Here are 9 crystals that contain zirconium. We want one whose Debye temperature comes to 260.76 K, within 10.00 K. Candidates are calculated one after another with SevenNet-l3i5 in SevenNet. For each candidate, the volume per atom comes from earlier calculations. They are listed below.

\begin{tabular}{lrr}
\hline
candidate & structure & volume per atom (Å³) \\
\hline
Zr2HfPb3O9 & P3m1 & 15.078 \\
Ba2SrZr2Nb2O12 & R-3m & 14.936 \\
ZrHfCrN3 & Imm2 & 11.050 \\
Zr3Hf3O2 & P312 & 17.877 \\
Zr3NbN4 & Pm-3m & 11.955 \\
CaZrCu2Sn2 & R3m & 21.625 \\
ZrHfTaN3 & P3m1 & 11.546 \\
Zr3As4 & I-43d & 19.465 \\
ZrPt3 & Cu3Au type & 16.669 \\
\hline
\end{tabular}

Earlier results for crystals that contain zirconium show a pattern. Those with a larger volume per atom mostly have a lower Debye temperature. That helps steer the search. The search opens with Ba2SrZr2Nb2O12. Its Debye temperature is 549.62 K. This is above the target. A candidate with a larger volume per atom should help, and CaZrCu2Sn2 has one, at 21.625 Å³. Its result is 257.93 K. The result falls within the tolerance. This is the crystal the search set out to find.